**Setting the volume per atom of LiMg7 (P-6m2) by varying the biaxial strain in the (0001) plane**

For LiMg7 (P-6m2), we look for the biaxial strain in the (0001) plane that brings the volume per atom to 22.625 Å³, within 0.020 Å³. The runs are done with CHGNet 0.3.0 in the chgnet package. Runs can only be done at -0.5, 0, +0.5 and +1 %. Nothing in between is available.

We start at 0 % and obtain 22.517 Å³. We know that stretching a crystal usually gives it more volume. With the value so far too low, the next setting to try is +0.5 %. It gives 22.639 Å³. This meets the tolerance, which ends the search after two runs.